Goal: a maximum zone-centre phonon frequency without LO shift of 243 cm⁻¹ ± 20 cm⁻¹ among 10 crystals of space group P6_3/mmc. Candidates are calculated one by one (PBE, VASP). Known volumes per atom of the candidates, from earlier calculations:

| candidate | volume per atom (Å³) |
|---|---|
| AlAuO2 | 11.47 |
| YGaO3 | 12.72 |
| LaAlAu | 24.45 |
| KLiTe2 | 36.10 |
| MoP2 | 16.56 |
| AlInS3 | 21.10 |
| AlAgO2 | 11.37 |
| AlCuO2 | 10.26 |
| Ti2AlC | 13.99 |
| GaInO3 | 12.01 |

Earlier results for crystals of space group P6_3/mmc show that those with a larger volume per atom mostly have a lower maximum zone-centre phonon frequency without LO shift. This guides the choice.

The first candidate is KLiTe2, with a maximum zone-centre phonon frequency without LO shift of 196 cm⁻¹. Too low. Next is AlInS3, whose volume per atom is smaller (21.10 Å³). Result: 428 cm⁻¹. Above the target, so a larger volume per atom is needed: LaAlAu, at 24.45 Å³, gives 254 cm⁻¹. This is the crystal sought. The search took three runs.